This page records a search for the shear strain between [110] and [001] that gives BaTiO3 (cubic perovskite) a mean nearest-neighbour distance of 2.1746 Å, within 0.0005 Å. All runs were made with PBE in VASP 6.6.1. Runs may be carried out at 0, +1.8, +3.6 and +5.4 %, and at no other settings.

A first run at 0 % gives 2.1783 Å. Too high a value was returned by the first run, made at an extreme setting. This left settings on a single side, of which +3.6 % was taken next. It gave 2.1713 Å. The linear estimate from the last two runs is about +1.9 %. At +1.8 %, the closest setting available, 2.1748 Å is obtained. The target of 2.1746 Å is reached within the tolerance. No further settings were tried.